The aim here is to find the pressure at which MnPtSn (half-Heusler) attains a mean nearest-neighbour distance of 2.610 Å, to within 0.003 Å. The mean nearest-neighbour distance is computed with PBEsol in VASP. No settings other than 0, 3, 6 and 12 GPa were considered in the runs.

At 0 GPa, the initial run returns 2.649 Å. The current value is too high, and the physics offers a clear guide here: pressure usually brings the atoms closer together. Following this, the search turns to 3 GPa, where the value is 2.628 Å. From a linear estimate based on the last two runs, the target should lie near 5.6 GPa. A run at the nearest available setting, 6 GPa, gives 2.610 Å. That result is close enough to the target, so no further runs are needed. In total the search took three runs.